Using PBEsol in VASP 6.6.1, I calculate the formation energy of 12 crystals that contain tungsten one at a time until one reaches −1.01 eV/atom within 0.08 eV/atom.

I list below the known mean nearest-neighbour distance of the candidates, as obtained in earlier calculations.

\begin{tabular}{lrr}
\hline
candidate & structure & mean nearest-neighbour distance (Å) \\
\hline
RuW & Pmma & 2.68 \\
Ta2WN3 & P-62m & 2.05 \\
WSiGe2O8 & P3m1 & 1.70 \\
NbIr2WO8 & Pm & 1.96 \\
CrWMo2O12 & P1 & 1.74 \\
HfWO4 & I-4m2 & 2.01 \\
Ta2WC3 & P-3m1 & 2.20 \\
Ta2VW3 & Cmmm & 2.68 \\
NiW & Pmma & 2.59 \\
Cr2WN3 & P-6m2 & 2.05 \\
Hf2WMo2C5 & R-3m & 2.20 \\
Ta3WMoC5 & Imm2 & 2.19 \\
\hline
\end{tabular}

I choose the next candidate using a trend seen earlier for crystals that contain tungsten: where the mean nearest-neighbour distance is larger, the formation energy is mostly higher as well.

1. First I calculate NiW and get 0.01 eV/atom.
2. That is too high, so I take a crystal with a smaller mean nearest-neighbour distance next: Hf2WMo2C5, whose mean nearest-neighbour distance is 2.20 Å. It gives −0.35 eV/atom.
3. Above the target. A crystal with a smaller mean nearest-neighbour distance comes next, NbIr2WO8 with 1.96 Å, giving −1.60 eV/atom.
4. The result is below the target. Next is Ta3WMoC5, with a larger mean nearest-neighbour distance of 2.19 Å, which gives −0.35 eV/atom.
5. The result is above the target. Next is Ta2WN3, with a smaller mean nearest-neighbour distance of 2.05 Å, which gives −1.04 eV/atom.

That matches the target of −1.01 eV/atom within the tolerance, and I stop after five runs.